The goal here is to find the biaxial strain in the (001) plane at which AlRu (CsCl type) has an in-plane stress of 7.9 GPa, within 0.9 GPa. We answer this with r2SCAN, using GPAW. Keep in mind that the settings are fixed in advance. Only -2.4, -1.2, +1.2 and +2.4 % can be used.

The first run, at -1.2 %, gives -4.5 GPa. We know that more stretching needs more tensile stress. With the current value too low, this points to +2.4 % as the next setting, which gives 8.1 GPa. That is close enough to 7.9 GPa, and no further runs are needed. Between the runs, an interpolation gives about +2.34 % as the point where the value equals 7.9 GPa exactly.